Density of ZrHf2WC4 (C2/m) as a function of biaxial strain in the (100) plane

The aim is to find the biaxial strain in the (100) plane at which ZrHf2WC4 (C2/m) has a density of 11.924 g/cm³ within 0.010 g/cm³, using r2SCAN calculations in VASP 6.6.1. Runs are available only at -1.5, -1, -0.5 and 0 %.

Run 1 at 0 %: 11.841 g/cm³.

The result so far is too low. Since stretching a crystal usually lowers its density, the next run uses -0.5 %, which gives 11.924 g/cm³.

This is within the tolerance, and the search ends.